# Screening crystals with the wurtzite structure for a target lattice parameter a

Calculations with GPAW at the PBE level were carried out candidate by candidate to find which of 11 crystals with the wurtzite structure has a lattice parameter a of 4.3457 Å within 0.0500 Å.

The table below gives the known mean atomic mass for all candidates.

| candidate | mean atomic mass (u) |
|---|---|
| BeO | 13 |
| AlSb | 74 |
| SiPb | 118 |
| GaAs | 72 |
| SiSn | 73 |
| CdSe | 96 |
| GeC | 42 |
| WC | 98 |
| SiGe | 50 |
| PbSe | 143 |
| PdS | 69 |

For crystals with the wurtzite structure, earlier results indicate that the lattice parameter a is mostly larger where the mean atomic mass is higher. We use this to guide the choice.

The first candidate is GaAs, with a calculated lattice parameter a of 4.0662 Å.

With the result below the target, we turned to CdSe, whose mean atomic mass of 96 u is higher, and found 4.3756 Å.

This matches the target of 4.3457 Å within the tolerance, so this crystal is the one in question.